Selecting from crystals that contain gallium by bulk modulus

The aim is to find which of 11 crystals that contain gallium has a bulk modulus of 208.38 GPa, within 6.00 GPa. The bulk modulus is calculated for one candidate at a time with PBEsol in the unnamed plane-wave code. For each candidate, the formation energy from earlier calculations is given below.

```
candidate,formation energy (eV/atom)
GaInSe3 (P6_3/mmc),-0.368
AlGaBiP (P3m1),-0.108
TaNbGa2O8 (P2),-2.448
Ga6P5N (Cm),-0.224
AlGa3In2Sb6 (P31m),-0.084
AlGaIn2O6 (P-6m2),-2.062
ScGa3C3 (P-6m2),0.619
Sc3GaN4 (P4/mmm),-1.549
AlGa4InP6 (R3),-0.387
GaIn3Sb3As (Pmm2),-0.099
LaGa2Pd2 (I4/mmm),-0.797
```

The candidates are crystals that contain gallium. For such crystals that contain gallium, earlier results link a higher formation energy with a lower bulk modulus in most cases. The choice relies on this link.

The search starts with ScGa3C3, which gives 121.12 GPa. Since the value is below the target, a crystal with a lower formation energy is chosen next. This is LaGa2Pd2 (−0.797 eV/atom), which gives 103.55 GPa. The result for LaGa2Pd2 moved away from the target, against the rule of thumb, so formation energy alone does not decide the outcome. The search continues. Since the value is below the target, a crystal with a lower formation energy is chosen next. This is AlGaIn2O6 (−2.062 eV/atom), which gives 191.47 GPa. Fitting a straight line to the last two points gives a target formation energy near −2.305 eV/atom. TaNbGa2O8, with −2.448 eV/atom, is the nearest candidate left and gives 208.17 GPa. At 208.17 GPa, TaNbGa2O8 reaches the target. In total, four runs were needed.